Picking a crystal from crystals of space group I-4 by its band gap

Which of 10 crystals of space group I-4 has a band gap of 2.0 eV, within 0.2 eV? We calculate the band gap one candidate at a time with r2SCAN in GPAW. These calculations start from structures that had already been relaxed with PBEsol. The table below gives the known mean atomic mass of every candidate.

```
candidate   mean atomic mass (u)
Ga4InAsP4                   59.3
Si5GeN8                     23.2
SrMo2PbO8                   51.2
BNO4                        14.8
GaInTe5                    117.5
BAsO4                       25.0
AlGaCu2Te4                  91.8
BPO4                        17.6
Al2GaInN4                   36.8
NaLiGa2Te4                  85.0
```

Among crystals of space group I-4, a higher mean atomic mass has mostly gone with a smaller band gap in earlier results, and this guides which candidate we try. Candidate one: Si5GeN8. Result: 4.2 eV. The value is above the target. A higher mean atomic mass is therefore sought, and SrMo2PbO8 (51.2 u) is calculated next, giving 3.1 eV. Drawing a straight line through the two latest results gives a mean atomic mass of about 79.2 u. We take NaLiGa2Te4, at 85.0 u the closest of those left, and get 2.0 eV. The value is within the tolerance, so the search ends with this crystal after three runs.